Searching among aluminium-doped crystals for a given maximum gap near the Fermi level

Calculations with r2SCAN in VASP 6.6.1 are used to find which of 12 aluminium-doped crystals reaches a maximum gap near the Fermi level of 1.533 eV, within 0.200 eV. We go through the candidates one by one. We start from values found in earlier calculations. The following table gives the distance to the site's neighbours for each candidate.

```
candidate   crystal structure                      defect  mean distance to neighbours (Å)
BN                zinc blende  Al-doped, cell of 54 atoms                             1.75
SiGe9                   I-4m2  Al-doped, cell of 30 atoms                             2.46
HfS2                    I-42d  Al-doped, cell of 30 atoms                             2.25
Cd4Hg2SeS5               P3m1  Al-doped, cell of 36 atoms                             2.37
GaCuSe2                 I-42d  Al-doped, cell of 32 atoms                             2.41
InTe                   I4/mcm  Al-doped, cell of 32 atoms                             2.66
CdP2                   Pna2_1  Al-doped, cell of 24 atoms                             2.42
Mg3Zn5S8                   Pm  Al-doped, cell of 32 atoms                             2.30
Si7Ge6C                    R3  Al-doped, cell of 28 atoms                             2.43
ZrPdSn           half-Heusler  Al-doped, cell of 24 atoms                             2.69
ZnHgSeS                  Pmm2  Al-doped, cell of 32 atoms                             2.36
CaMgC2O6                  R-3  Al-doped, cell of 40 atoms                             1.73
```

In earlier results for aluminium-doped crystals, crystals with a larger distance to the site's neighbours mostly show a smaller maximum gap near the Fermi level. The choice of candidate follows this trend. The search opens with Al-doped InTe, whose maximum gap near the Fermi level turns out to be 0.211 eV. We are below the target, so the next crystal should have a smaller distance to the site's neighbours. Al-doped CdP2 fits, with 2.42 Å, and gives 1.393 eV. We are now within the tolerance, so this is the crystal the search was meant to find.